To see where the volume per atom of NaZn2Ge2 (I4/mmm) comes to 17.79 Å³ within 0.02 Å³, I varied the strain along [001] under uniaxial stress and calculated each case with LDA in GPAW. I can't choose the setting freely. The runs can be done at -2, -1, 0, +1 and +2 % and at no other values.

I started at 0 % and got 17.87 Å³. The last result was too high, and since stretching a crystal usually gives it more volume, -2 % was the sensible next setting. That run gave 17.71 Å³. Following a straight line through the last two results, I expected the target near -1.0 %. So I tried -1 %, the nearest setting, and got 17.79 Å³. This meets the target of 17.79 Å³ within the tolerance, and I ended the search after three runs.